## Tuning the in-plane stress of CuSn4 (Ccce) by biaxial strain in the (010) plane

For CuSn4 (Ccce), the biaxial strain in the (010) plane is sought at which the in-plane stress equals -2.1 GPa within 0.2 GPa. All runs use PBE in the unnamed code. Calculations are available only at the following settings: -3, -1.5, +1.5 and +3 %.

Starting at +3 % yields 1.5 GPa. So far the result is too high, and more stretching needs more tensile stress. The search therefore moves to -1.5 %, which gives -2.0 GPa. That result meets the target of -2.1 GPa within the tolerance, so no further runs are needed.